### Search over biaxial strain in the (001) plane for a target density of Si (Ia-3)

Search over biaxial strain in the (001) plane for Si (Ia-3). Target density: 2.562 g/cm³ within 0.005 g/cm³. Each run is an r2SCAN calculation in GPAW 26.7.0. The choice is limited to -2.4, -1.6, -0.8 and 0 %. Runs at other settings are not possible.

Run 1, at 0 %: 2.530 g/cm³.

Stretching a crystal usually lowers its density. The value so far is too low. So −0.8 % is tried next. It gives 2.562 g/cm³. The value is within the tolerance. The target was 2.562 g/cm³. Runs made: two runs.